## Finding a wanted effective electron mass among crystals of four elements

This search asks which of 13 crystals of four elements reaches an effective electron mass of 0.355 mₑ, within 0.040 mₑ. The effective electron mass is computed for a single candidate at each step, with r2SCAN+D3(BJ) in the unnamed plane-wave code.

From earlier calculations we already know the minimum direct gap of each candidate:

| candidate | minimum direct gap (eV) |
|---|---|
| Bi4Te4SeS (P2/m) | 0.58 |
| ScGaIn2O6 (R3) | 3.29 |
| In4TeSeS2 (Cm) | 1.01 |
| SrZrTeO2 (P4/mmm) | 2.32 |
| WMoSe2S2 (P-6m2) | 0.65 |
| La2SeCl2F2 (R-3m) | 3.05 |
| AlGa2In3P6 (Cm) | 1.55 |
| TeH4CN2 (Pnma) | 3.02 |
| Al5AsP3N (Imm2) | 1.60 |
| In4TeSeS2 (P3m1) | 0.62 |
| Cu6Hg3As4S12 (R3) | 0.61 |
| PH13C16O2 (P-1) | 1.34 |
| BaSrTi2O6 (P4/mmm) | 2.44 |

Earlier results give us a hint for crystals of four elements. Those whose minimum direct gap is larger mostly have an effective electron mass that is larger, so we pick candidates with that in mind.

We start with BaSrTi2O6, whose effective electron mass comes out as 0.618 mₑ. Since the result is above the target, we pick a crystal with a smaller minimum direct gap, namely Al5AsP3N (1.60 eV). It gives 0.347 mₑ. With this result within the tolerance, we have found our crystal after two runs in total.